## Reaching a set band gap in KLiSe (P4/nmm) by changing the biaxial strain in the (110) plane

For KLiSe (P4/nmm), which biaxial strain in the (110) plane brings the band gap to 3.60 eV, within 0.01 eV? We calculate it with HSE06, using VASP. We used structures already relaxed with PBEsol and did not relax them again. Only -0.75, 0, +0.75 and +1.5 % are possible settings for a run here.

Starting from 0 %, we obtain 3.68 eV. That is too high. One run does not tell us which way to go, so we try +0.75 % next and get 3.61 eV. That is inside the tolerance. No further runs are needed.